At which biaxial strain in the (001) plane does the volume per atom of TaGa3 (I4/mmm) reach 16.372 Å³, within 0.040 Å³? Calculations with PBE in CP2K answer this. The data set covers -1, 0, +1 and +2 % and no other settings.

The first run, at -1 %, gives 15.905 Å³. The last value was too low. It is known that stretching a crystal usually gives it more volume. The next run therefore uses +1 %, and the result is 16.388 Å³. This is close enough to 16.372 Å³. The search is complete. Interpolating between the runs gives about +0.93 % for exactly 16.372 Å³.